## Locating a target strain normal to the plane for SrSnO3 (Imma) by scanning the biaxial strain in the (100) plane

For SrSnO3 (Imma), the biaxial strain in the (100) plane giving a strain normal to the plane of -1.2 % within 0.1 % is sought through rigid-ion Morse calculations in LAMMPS. The accessible settings are limited to -2, -1, +1 and +2 %.

The first run, at -1 %, gives 0.7 %. Physical reasoning sets the next step: a crystal that is stretched in a plane usually gets thinner across it. As the value is too high, the search continues at +2 % and obtains -1.2 %. Agreement with the target of -1.2 % is within the tolerance, which concludes the search after two runs.